## Search over biaxial strain in the (11-20) plane for a target minimum direct gap in AlP (wurtzite)

The biaxial strain in the (11-20) plane is sought at which AlP (wurtzite) has a minimum direct gap of 1.913 eV (tolerance 0.020 eV). Runs are done with LDA in GPAW. No settings other than -3.6, -2.4, -1.2 and 0 % can be run.

The first run, at -1.2 %, gives 2.226 eV.

Since the value is too high and one run does not show the trend, the next run is at 0 %. Result: 2.336 eV.

The last two runs, joined by a straight line, point to roughly -4.6 %. Run at -3.6 %: 1.908 eV.

That meets the target of 1.913 eV within the set tolerance, so no further runs are needed.